The task is to find the share of S replaced by Se at which NbS2 (single layer) has a mean nearest-neighbour distance of 2.514 Å, within 0.004 Å. For this, calculations are made with PBEsol in SIESTA. Calculations can be run only at the following settings: 0, 37.5, 62.5, 75 and 100 %.

First, the calculation is run at 75 %, giving 2.526 Å.

Here the result lies too high. To find out which way to go, a second run is needed, and it is made at 62.5 %. A value of 2.516 Å is obtained.

The required accuracy has been reached, and the search is finished with two runs.